# Setting the maximum zone-centre phonon frequency without LO shift of YSc2N3 (I4/mmm) by varying the biaxial strain in the (001) plane

The question is which biaxial strain in the (001) plane gives YSc2N3 (I4/mmm) a maximum zone-centre phonon frequency without LO shift of 578.5 cm⁻¹, with a tolerance of 0.6 cm⁻¹. PET-OMat-S calculations in UPET settle it. Runs are restricted to 0, +0.8, +1.6 and +2.4 %, and the search is confined to these settings.

The first run, at 0 %, gives 572.3 cm⁻¹. The search began at the limit of the available settings, and the result there was too low. With only one direction left open, the next run took +1.6 % and returned 578.7 cm⁻¹. This is within the tolerance. The search is complete after two runs. By interpolation between runs, the exact value 578.5 cm⁻¹ corresponds to about +1.550 %.